The question here is at which pressure the Fermi velocity of PdTe2 (CdI2 type) reaches 6.84 ×10⁵ m/s, within 0.04 ×10⁵ m/s. We answer it with PBE calculations in FLEUR MaX-R8.1. For the geometry, we relied on structures that had already been relaxed with r2SCAN. The available settings are limited to 0, 2, 4 and 8 GPa.

We start at 0 GPa and get 6.38 ×10⁵ m/s.

The first run already used a setting at one end of the range, and its result came out too low. That leaves only the settings on one side, so the next run uses 4 GPa, which gives 6.86 ×10⁵ m/s.

The result falls within the tolerance, so the search is finished after two runs.